Using PBE in GPAW 26.7.0, the lattice parameter a of Cr3Si (Pm-3n) is calculated at several values of the pressure until it comes to 4.484 Å, within 0.004 Å. Possible runs are restricted to the settings 0, 4, 8 and 16 GPa.

Run 1 is at 8 GPa. It gives 4.471 Å.

So far the result is too low. From physics we know that pressure usually shortens the lattice parameters. Following that, the next run is at 4 GPa, which gives 4.492 Å.

The best that the available settings offer is 4 GPa, with 4.492 Å, and that is still outside the tolerance. The target 4.484 Å lies between the results for the neighbouring settings 4 GPa and 8 GPa. A straight line through those two results crosses the target at about 5.5 GPa.